**Determination of the pressure at which LaVO4 (I4_1/amd) attains a given density**

For LaVO4 (I4_1/amd), the density depends on the pressure. The aim is to find the setting that gives 4.766 g/cm³ within a tolerance of 0.009 g/cm³, and HSE06 calculations in VASP are used for this. Only a limited set of settings is available for the calculations, namely 0, 1.5, 3 and 4.5 GPa.

The first run, at 0 GPa, gives 4.647 g/cm³. The next setting is fixed by the observation that pressure raises the density. As the present value is too low, the run is made at 1.5 GPa. It gives 4.709 g/cm³. A straight-line estimate from the last two runs gives approximately 2.9 GPa. The nearest possible setting, 3 GPa, is taken, and a value of 4.766 g/cm³ results. This is within the tolerance, and the search is ended.

For reference, every run is summarized below in the order of execution.

| pressure (GPa) | density (g/cm³) |
|---|---|
| 0 | 4.647 |
| 1.5 | 4.709 |
| 3 | 4.766 |